**Adjusting pressure to reach a target mean nearest-neighbour distance for OsTcO6 (P4/mmm)**

This section describes a search for the pressure at which the calculated mean nearest-neighbour distance of OsTcO6 (P4/mmm) equals 1.841 Å within 0.002 Å. All runs used PBEsol as implemented in Quantum ESPRESSO. Runs are available at 0, 4, 8 and 16 GPa and at no other settings.

Starting at 0 GPa, we obtain 1.858 Å. The value obtained so far is too high. Since pressure usually brings the atoms closer together, the next run was made at 8 GPa, which gives 1.840 Å. This meets the target within the tolerance, and the search is therefore complete. An interpolation of the results places the exact target of 1.841 Å at about 7.56 GPa.